The task was to find, by calculation with r2SCAN in VASP, the strain along [001] under uniaxial stress at which Nb2V2CN3 (Imm2) has a mean nearest-neighbour distance of 2.131 Å within 0.002 Å. Keep in mind that we can run it at -3, -1.5, 0, +1.5 and +3 %, and at no other setting.

The first run, at 0 %, gave 2.117 Å. Up to now the value is too low. It is known that stretching a crystal usually moves its atoms apart. Following that, the search moves on to +1.5 %, where the result is 2.124 Å. Drawing a straight line through the last two results puts the target at roughly +3.0 %. The closest setting I could use was +3 %, and it gave 2.132 Å. This result is close enough to 2.131 Å, so no further runs are needed. The search took three runs in total.